## Searching crystals that contain aluminium for a set formation energy

The task was to find, among 13 crystals that contain aluminium, one whose formation energy was -1.200 eV/atom within 0.050 eV/atom. Candidates were calculated one at a time with LDA in GPAW. Earlier calculations had given the mean nearest-neighbour distance for every candidate, as listed below.

```
candidate	mean nearest-neighbour distance (Å)
Al2CuIr (P4/mmm)	2.560
TiAl3Ni2 (P-3m1)	2.466
Ti2TaAl10W3 (P4mm)	2.700
ScAlInN3 (P3m1)	2.150
Sc3Al4Ni (Im-3m)	2.788
Hf4AlGeC2 (P-6m2)	2.400
Al2SbAs (P-4m2)	2.511
TiAl5 (R-3c)	2.720
NbAlIr2 (P4/mmm)	2.618
ScAlGaN3 (P3m1)	2.091
ScAl2 (cubic Laves)	2.787
Al6NiCu (P-6m2)	2.442
Al5BN6 (P3m1)	1.793
```

Earlier results for crystals that contain aluminium showed that those with a larger mean nearest-neighbour distance mostly had a higher formation energy, and this guided the choice.

For the first candidate, Ti2TaAl10W3, the formation energy came out as -0.199 eV/atom. The value exceeded the target, so we moved to a smaller mean nearest-neighbour distance and took ScAlGaN3 (2.091 Å), which gave -1.363 eV/atom. A straight line through the last two results put the target at a mean nearest-neighbour distance of about 2.176 Å. Of those left, ScAlInN3 came nearest, at 2.150 Å, and gave -1.194 eV/atom. After three runs, ScAlInN3 gave -1.194 eV/atom and met the target.